The task was to set the strain along [001] under uniaxial stress so that PdPtSe4 (P2_1/c) had a band gap of 0.47 eV, within 0.01 eV. Calculations with SCAN in VASP 6.6.1 answered it. We did not relax the structures here. That had been done earlier with rev-vdW-DF2. We could run the calculations at -2, -1, 0 and +1 % and at no other settings.

First we tried 0 %. That gave 0.30 eV.

That was too low. One run did not show which way to go, so we tried −1 %. It gave 0.41 eV.

Fitting a straight line to the last two points gave about −1.5 %. At −2 %, the nearest available setting, the value was 0.47 eV.

That met the tolerance. The search was over after three runs.

For reference, every run is listed below in the order it was made.

| strain (%) | band gap (eV) |
|---|---|
| 0 | 0.30 |
| −1 | 0.41 |
| −2 | 0.47 |